One of 12 crystals of space group R-3m is to be found whose minimum direct gap is 0.812 eV, to within 0.200 eV. r2SCAN+D3(BJ) calculations in GPAW treat one candidate at a time. From earlier calculations, the candidates have the following mean nearest-neighbour distances:

| candidate | mean nearest-neighbour distance (Å) |
|---|---|
| ZnBr2 | 2.6120 |
| HgBr2 | 2.8342 |
| CdBr2 | 2.7840 |
| GaSe | 2.4421 |
| Bi2TeSe2 | 2.9407 |
| NaBiF4 | 2.3325 |
| In2Se3 | 2.7001 |
| MgCl2 | 2.4964 |
| Bi2Se3 | 2.8954 |
| Sb2S3 | 2.7006 |
| B4PN3 | 1.5076 |
| NaBiS2 | 2.8429 |

For crystals of space group R-3m, a larger mean nearest-neighbour distance has mostly gone with a smaller minimum direct gap in earlier results, and the choice follows this.

1. First candidate: NaBiS2, with 1.898 eV.
2. Too high, so next a crystal with a larger mean nearest-neighbour distance: Bi2TeSe2, at 2.9407 Å. It gives 0.979 eV.

That is the crystal we were looking for, found after two runs.